## Matching a required band gap within crystals that contain nitrogen

Of 12 crystals that contain nitrogen, which reaches a band gap of 3.63 eV, within 0.10 eV? Calculations with PBE0 in VASP answer this, one candidate at a time. Structures were relaxed beforehand with PBEsol. The candidates and their known mean atomic mass are as follows.

| candidate | structure | mean atomic mass (u) |
|---|---|---|
| B2PN | P3m1 | 17 |
| Ga2InB2N5 | I-4m2 | 35 |
| Cs4BrN | P-43m | 104 |
| Sc2Al3GaN6 | C2/m | 27 |
| Ce2AsN | P3m1 | 92 |
| SiGe3Sn2N8 | Pm | 43 |
| YMgGaSnN4 | Pm | 45 |
| Ge3N4 | I-43d | 39 |
| Sc4AlGaN6 | Cm | 30 |
| InN | NiAs type | 64 |
| GaAlN2 | P-6m2 | 31 |
| YSc2InN4 | C2/m | 44 |

Within crystals that contain nitrogen, earlier results show mean atomic mass and band gap mostly moving in opposite directions, a higher mean atomic mass with a smaller band gap. This guides the search.

For Cs4BrN, the first candidate, the band gap is 0.52 eV. The value lies below the target, so Ga2InB2N5 is chosen for its lower mean atomic mass, 35 u. It yields 3.67 eV. This is within the tolerance, and the search stops at this crystal after two runs.